This entry seeks the share of Hf replaced by Sn at which HfN (rock salt) has a lattice parameter a of 4.5812 Å. A deviation of 0.0040 Å is accepted. The runs use PET-OMAD-S in UPET. Runs are available only at the following settings: 0, 6.25, 12.5 and 25 %.

Starting at 12.5 % gives a value of 4.5586 Å. This falls short of the target. A second setting is tried to see the trend. At 25 % the result is 4.5794 Å. The result matches the target of 4.5812 Å within the tolerance. The search stops after two runs.